**Locating the thickness of a film with (11-20) faces at which BaSi2 (P6/mmm) attains a target work function**

The question addressed is which thickness of a film with (11-20) faces brings the work function of BaSi2 (P6/mmm) to 3.316 eV, within 0.010 eV. Answers are obtained from LDA calculations carried out in Quantum ESPRESSO. Within this study, a crystal can be evaluated at 4.1, 6.1, 8.1 and 10.2 Å only.

The search begins at 4.1 Å, where the result is 3.534 eV. The first run lay at the limit of the available settings, and its value is too high. Of the settings left, 8.1 Å is taken next. The result is 3.416 eV. Although the change was in the right direction, the target was not reached. Continuing to 10.2 Å yields 3.322 eV. With this result inside the tolerance, the search is complete after three runs.